The question here is which biaxial strain in the (11-20) plane brings the density of AlN (wurtzite) to 3.308 g/cm³, within 0.005 g/cm³. I ran r2SCAN in the unnamed code to find it. The available runs cover -2.25, -1.5, -0.75 and 0 % and nothing in between.

At 0 % the result is 3.271 g/cm³. At this point the value was too low, and it is known that stretching a crystal usually lowers its density. Following that, I tried −0.75 %, which gave 3.305 g/cm³. That is close enough, so no further runs were needed.